Among 9 crystals that contain sulfur, the search looks for a maximum zone-centre phonon frequency without LO shift of 307.6 cm⁻¹, within 20.0 cm⁻¹. Each candidate is calculated in turn with SevenNet-l3i5 in SevenNet 0.13.0.

The candidates and their known mean atomic masses:

| candidate | mean atomic mass (u) |
|---|---|
| GaCuSO (P3m1) | 45.3 |
| GaCuS2 (P3m1) | 49.3 |
| MgH2SO5 (C2/c) | 15.4 |
| TiZnCS (R3m) | 39.3 |
| LaTaS2O2 (R-3m) | 69.3 |
| GaAgHg2S4 (Pmn2_1) | 88.4 |
| LiGaTeS (P3m1) | 59.1 |
| MgCd3Se3S (R3m) | 78.8 |
| Cu2HgSiTeSeS2 (Cm) | 78.3 |

Earlier results for crystals that contain sulfur show that those with a higher mean atomic mass mostly have a lower maximum zone-centre phonon frequency without LO shift. This guides the choice here.

The search starts with GaCuS2, which gives 366.0 cm⁻¹. The result exceeds the target, so the search moves to a higher mean atomic mass: LiGaTeS (59.1 u) yields 306.8 cm⁻¹. The result for LiGaTeS, 306.8 cm⁻¹, is within tolerance. In all, two runs.